Goal: among 12 crystals that contain tantalum, find one whose density of states near the Fermi level is 0.858 states/eV per atom, allowing 0.020 states/eV per atom either way. We run TPSS in VASP 6.6.1 for one candidate at a time. All geometries were relaxed with r2SCAN beforehand. We already have the mean atomic mass for each candidate, so we list it here:

```
candidate          mean atomic mass (u)
TaBC2 (P3m1)                         54
Zr3TaGe2C2 (Cmm2)                    78
HfTa2W2C5 (Imm2)                     97
TaW2Si6 (C2/m)                       80
TaRuN (P4/nmm)                       99
ZrTa2WSi4 (Pmm2)                     94
TaNbC2 (P4/mmm)                      74
HfTaSi2 (R-3m)                      104
Ta5Ag3 (C2/m)                       154
Ta2Nb3N5 (C2/m)                      71
Ta3Mo (Cmcm)                        160
Ta3NbC4 (C2/m)                       85
```

In earlier results for crystals that contain tantalum, the crystals with a higher density of states near the Fermi level were mostly the ones with a higher mean atomic mass, so we use the mean atomic mass to guide the search.

The first candidate, Zr3TaGe2C2, gives 0.512 states/eV per atom.

That is too low, so we pick a crystal with a higher mean atomic mass next: HfTaSi2, whose mean atomic mass is 104 u. It gives 0.534 states/eV per atom.

The result is below the target, so we move to a higher mean atomic mass and try Ta5Ag3, at 154 u. It gives 0.856 states/eV per atom.

The result falls inside the tolerance, so this crystal is the one we were after.